## Finding the strain along [11-20] under uniaxial stress at which WO3 (P6/mmm) reaches a target volume per atom

At which strain along [11-20] under uniaxial stress does the volume per atom of WO3 (P6/mmm) reach 15.247 Å³, within 0.030 Å³? Runs with WC in SIESTA 5.4.2 answer this. Runs are restricted to -2.4, -1.2, 0, +1.2 and +2.4 %, and the search is confined to these settings.

First, -1.2 %: the run gives 14.976 Å³. It is known that stretching a crystal usually gives it more volume. Because the current value is too low, the next run used 0 % and obtained 15.110 Å³. A straight line through the last two runs reaches the target at about +1.2 %. The nearest available setting, +1.2 %, gives 15.242 Å³. Since the result is within the tolerance, the search ends.